The aim is to find the thickness of a hydrogen-capped film with (010) faces at which Ge2SnC3 (Imm2) has a minimum direct gap of 2.72 eV, within 0.05 eV. Each run is a PBE calculation in CP2K 2026.2. The crystal structures were relaxed beforehand with PBEsol. The search is limited to the settings 5, 10, 15 and 20 Å, since runs are possible there and nowhere else.

The first run, at 15 Å, gives 1.71 eV. The result is too low, but a single run does not show the direction. The next run, at 10 Å, gives 1.96 eV. The target is still ahead in the same direction. The next run is at 5 Å. It gives 2.69 eV. That meets the target within the tolerance, so the search finishes with three runs.